Control of the pressure to set the volume per atom of AgBr (rock salt)

We determine the pressure at which the volume per atom of AgBr (rock salt) reaches 23.99 Å³ within 0.10 Å³, using SevenNet-l3i5 calculations in SevenNet 0.13.0. Calculations are available only at the following settings: 0, 1, 2 and 4 GPa.

The search starts at 0 GPa, giving 25.07 Å³.

The result so far is too high. Given that pressure lowers the volume per atom, 1 GPa is chosen next and yields 24.50 Å³.

The linear estimate is 1.9 GPa. The nearest setting, 2 GPa, is calculated next and gives 23.99 Å³.

As this is within tolerance of the target value, no further runs are needed.